Which biaxial strain in the (10-10) plane gives ZnGeO3 (R-3) a band gap of 2.01 eV, within 0.01 eV? Runs with PBE in VASP are used to find it. Runs are available only at -1, -0.5, 0, +0.5 and +1 %.

The first setting is 0 %. It gives 2.09 eV. The result is too high. To learn the direction, a second run is made at +1 %. It gives 2.01 eV. With 2.01 eV at +1 %, the search ends. It needed two runs.